## Search over biaxial strain in the (001) plane for a target band gap of ZrBrN (Pmmn)

The target is a band gap of 1.777 eV for ZrBrN (Pmmn), with a tolerance of 0.010 eV. The setting varied is biaxial strain in the (001) plane, and each point is calculated with PBE+D3(BJ) in VASP. No settings other than -1.6, -0.8, 0, +0.8 and +1.6 % can be run.

A first calculation at 0 % returns 1.808 eV. The value is too high, but a single point gives no direction. At +1.6 % the result is 1.660 eV. The results at 0 % and +1.6 % bracket the target. A run at +0.8 %, in between, yields 1.733 eV. The search ends without a match. The results at 0 % and +0.8 %, which are neighbours among the available settings, bracket 1.777 eV, yet both fall outside the tolerance. 0 % comes closest, at 1.808 eV. Linear interpolation puts the target near +0.33 %.